A search was undertaken among 12 crystals that contain scandium for a formation energy of -1.5720 eV/atom, within 0.0400 eV/atom. Candidates are treated individually, with LDA in CP2K 2026.2.

Earlier calculations provide the volume per atom for every candidate, as set out in the following table.

| candidate | volume per atom (Å³) |
|---|---|
| ScAl2In2N5 (R3m) | 12.9 |
| ScSe (rock salt) | 19.1 |
| ScBi (rock salt) | 25.3 |
| Sc2ZnCd (Heusler) | 19.0 |
| Sc2TeSe2 (R3m) | 24.1 |
| Y2ScInN4 (P4mm) | 12.9 |
| ScAgP2S6 (P-31c) | 19.7 |
| ScAl2In2N5 (C2/m) | 10.5 |
| Sc5InN6 (C2/m) | 11.1 |
| Sc4Sb3AsTe4Se8 (R3m) | 25.2 |
| Y2ScAlN4 (Pmm2) | 13.8 |
| YSc3GaN5 (R3m) | 11.1 |

The choice among the candidates draws on earlier results for crystals that contain scandium, in which those with a larger volume per atom mostly also have a higher formation energy. The search started from YSc3GaN5, for which the calculated formation energy is -1.8922 eV/atom. The last result is too low, so a crystal with a larger volume per atom was taken next: Y2ScAlN4, with a volume per atom of 13.8 Å³. It gave -1.8215 eV/atom. Joining the last two results by a straight line gives a volume per atom of about 23.3 Å³ for the target. Among those left, Sc2TeSe2 (24.1 Å³) is nearest, and its result was -1.5715 eV/atom. This crystal is therefore the one sought, and the search is concluded after three runs.